At which biaxial strain in the (010) plane does the volume per atom of Ag3Sn (Pmmn) reach 19.4 Å³, within 0.1 Å³? Calculations with PET-MAD-S 1.6 in UPET 0.3.1 answer this. Calculations can be done at 0, +1.5, +3 and +4.5 % and at no other setting.

The first value, obtained at +1.5 %, is 19.1 Å³. It is known that stretching a crystal usually gives it more volume. With the current value too low, the search continues at +4.5 %, which yields 19.7 Å³.

The last two runs, joined by a straight line, point to about +3.0 %. At +3 %, the nearest setting available, the result is 19.4 Å³. The result lies close enough to 19.4 Å³, so the search stops after three runs.

Every run described above is included in the table below, which keeps the order in which the runs were made.

```
strain (%)	volume per atom (Å³)
1.5	19.1
4.5	19.7
3	19.4
```